Which of 12 films with (11-20) faces has a surface energy of 1.991 J/m², to within 0.070 J/m²? We calculate the surface energy one candidate at a time with SevenNet-0+D3(BJ) in SevenNet 0.13.0. The mean nearest-neighbour distance of each candidate is known from previous calculations and is given in the table.

```
candidate,crystal structure,film,mean nearest-neighbour distance (Å)
ScAlInN3(11-20),P3m1,6.2 Å,2.0041
ScAl3N4(11-20),P3m1,8.0 Å,1.8725
Al4GaSb2P3(11-20),R3m,8.1 Å,2.4230
ScCuS2(11-20),P3m1,5.6 Å,2.2988
La3YO6(11-20),P3m1,3.8 Å,2.2083
MgHgTe2(11-20),R3m,6.9 Å,2.7675
ZnSiN2(11-20),R-3m,7.1 Å,1.9052
BaCaS2(11-20),R-3m,8.5 Å,2.8062
CaIn2P2(11-20),P6_3/mmc,6.0 Å,2.5966
Cs2O(11-20),R-3m,18.6 Å,2.7444
MgCdS2(11-20),R3m,6.1 Å,2.4215
LiNbO3(11-20),R3c,5.2 Å,1.8784
```

Earlier results for films with (11-20) faces show that those with a larger mean nearest-neighbour distance mostly have a lower surface energy. This guides the choice of candidates.

We start with La3YO6(11-20), which gives 1.102 J/m². We need a higher value, so we choose ScAl3N4(11-20) with its smaller mean nearest-neighbour distance of 1.8725 Å. It gives 2.038 J/m². The search ends here, since this crystal is the one sought.